The task is to find, among 11 crystals that contain calcium, one with a bulk modulus of 78.65 GPa within 3.00 GPa. Candidates are calculated one by one with MACE-MPA-0 in MACE.

The following table lists the formation energy for every candidate, taken from earlier calculations.

\begin{tabular}{lrr}
\hline
candidate & structure & formation energy (eV/atom) \\
\hline
BaCaC2O6 & R-3m & -2.43 \\
SrCaZn5Ni5 & Cmm2 & -0.23 \\
Ca2SnPbO6 & C2/m & -2.12 \\
Ca8Bi3PO2 & Amm2 & -1.58 \\
SrCaHf2O6 & Pmm2 & -3.48 \\
CaGa2Si2O8 & P-3c1 & -2.71 \\
Sr3CaPtO6 & R-3c & -2.46 \\
CaMgTi2P4 & P4/mmm & -0.73 \\
SrCaNb2O6 & P4/mmm & -2.86 \\
CaAl8InCo2 & Cmmm & -0.29 \\
Ca2ScNbO6 & Pmm2 & -3.13 \\
\hline
\end{tabular}

Among crystals that contain calcium, a higher formation energy has mostly gone with a lower bulk modulus in earlier results, and the search uses this as a guide.

First comes Ca2SnPbO6. Its bulk modulus is 135.71 GPa.

The value is too high. With a higher formation energy of -0.29 eV/atom, CaAl8InCo2 is next and gives 78.19 GPa.

Its result meets the target of 78.65 GPa within the tolerance, and the search among the crystals ends.